Pressure as a route to a target band gap in CdPbS2 (P3m1)

The question is at which pressure the band gap of CdPbS2 (P3m1) reaches 2.432 eV, within 0.020 eV. Calculations with GLLB-SC in GPAW answer it. The calculations rest on structures relaxed earlier with PBE. Calculations are available only at 0, 1.5, 3 and 4.5 GPa, so the answer must be chosen from these settings.

A first calculation at 0 GPa yields 2.561 eV. The opening run, at the outermost setting, returned a value that is too high. The remaining candidates all lie on one side of it, so 3 GPa follows, with a result of 2.285 eV.

The last two points, joined by a straight line, meet the target at roughly 1.4 GPa. The closest available setting is 1.5 GPa, with a result of 2.418 eV. The result is within the tolerance, which ends the search after three runs.